## Search over strain along [010] under uniaxial stress for a target volume per atom in GaInSeS2 (Cmc2_1)

The question here is at which strain along [010] under uniaxial stress the volume per atom of GaInSeS2 (Cmc2_1) reaches 23.001 Å³, within 0.020 Å³. We answer it with calculations using SevenNet-0+D3(BJ) in SevenNet. Calculations are available only at the following settings: -2.25, -1.5, -0.75 and 0 %.

We start at 0 %, which gives 23.241 Å³. Given that the value is too high and that stretching a crystal usually gives it more volume, the appropriate next setting is −0.75 %. It yields 23.122 Å³. A straight line through the two latest points meets the target at roughly −1.51 %, so the next run is at the nearest available setting, −1.5 %. It yields 22.998 Å³. With this result the target of 23.001 Å³ is met, and the search ends.

Here are all the runs from this section, in the order they were made.

\begin{tabular}{lr}
\hline
strain (\%) & volume per atom (Å³) \\
\hline
0 & 23.241 \\
-0.75 & 23.122 \\
-1.5 & 22.998 \\
\hline
\end{tabular}